The aim is to find the biaxial strain in the (100) plane at which the volume per atom of Ti2NiIrSi2 (Pmn2_1) reaches 14.17 Å³, to within 0.01 Å³. This is answered with CHGNet 0.3.0 calculations in the chgnet package. The set of permitted settings is limited to -3, -1.5, 0, +1.5 and +3 %, and any run must use one of these.

Starting at 0 % yields 14.05 Å³.

It is known that stretching a crystal usually gives it more volume. With the present value too low, the search therefore moves to +3 %, which returns 14.17 Å³. The search therefore stops at +3 %, where the value of 14.17 Å³ meets the target of 14.17 Å³. In all, two runs were needed.